Here the question is at what biaxial strain in the (001) plane the strain normal to the plane of WSi2 (I4/mmm) comes to −0.59 % within 0.07 %, and it is answered by PBE calculations run in Quantum ESPRESSO 7.5. Only the settings -2, -1, +1 and +2 % were accessible in the calculations.

The first run, at +1 %, gives −0.33 %.

So far the result is too high, and a crystal that is stretched in a plane usually gets thinner across it. The search therefore moves to +2 %, where the value is −0.64 %.

This lies within the tolerance, so the search ends here.

Exactly −0.59 % would correspond to about +1.84 %, as interpolation between the runs shows.